**Search over strain along [100] under uniaxial stress for a wanted volume per atom of W2Mo3 (C2/m)**

What strain along [100] under uniaxial stress brings the volume per atom of W2Mo3 (C2/m) to 15.696 Å³, within 0.010 Å³? This was settled by calculations with r2SCAN, using VASP. No runs can be made at settings other than -1.5, -0.75, 0, +0.75 and +1.5 %.

A first run was made at 0 % and gave 15.804 Å³.

Because the result so far was too high and stretching a crystal usually gives it more volume, −0.75 % was chosen next. It gave 15.753 Å³.

By a linear estimate through the last two runs, about −1.59 % would be needed. At −1.5 %, the nearest setting available, 15.702 Å³ was obtained.

The tolerance is met by this value, so the search was concluded.

The runs referred to above are summarised in the following table, in the order in which they were performed.

```
strain (%)	volume per atom (Å³)
0	15.804
-0.75	15.753
-1.5	15.702
```